Matching a required minimum direct gap among crystals that contain sulfur

Which of 12 crystals that contain sulfur has a minimum direct gap of 1.730 eV, within 0.100 eV? The minimum direct gap is calculated with GLLB-SC in GPAW, one candidate at a time. All structures come from an earlier relaxation with PBE. The mean atomic mass of the candidates, known in advance, is listed below.

```
candidate	structure	mean atomic mass (u)
ZnS	wurtzite	48.72
Li3PS4	I-42m	22.50
PtPb3S8	R-3m	89.43
Sc2GeS4	I-4m2	41.54
NaLiNbSbS6	R3	43.70
MgZnSeS	P3m1	50.18
SiGe2PbS5	Cm	60.09
HgPbS2	P3m1	117.98
CdS	P6_3mc	72.23
Ga2TeS	Ima2	74.78
Mg3Zn2Be3S8	C2/m	30.45
SnS2	I-42d	60.94
```

For crystals that contain sulfur, earlier results link a higher mean atomic mass to a smaller minimum direct gap in most cases. The choice of the next candidate follows this trend. The search starts with NaLiNbSbS6, which gives 1.367 eV. Since the value lies below the target, Sc2GeS4 is chosen next for its lower mean atomic mass of 41.54 u. It yields 1.679 eV. This is the crystal that was looked for, and the search stops here.